The question here is which strain along [0001] under uniaxial stress brings the volume per atom of NbAl10Mo (R-3) to 15.52 Å³ within 0.01 Å³, and we address it with PBEsol in VASP. Only the settings -3, -2, -1 and 0 % were available for the calculations, and any answer must be drawn from them.

The search opens with a run at 0 %, which gives 15.59 Å³. The value so far was too high. Because stretching a crystal usually gives it more volume, the next run used -2 %, which gave 15.44 Å³. From the last two runs, a linear estimate puts the target at roughly -0.9 %. At -1 %, the closest setting available, the result is 15.52 Å³. This lies within the tolerance, so the search ends here.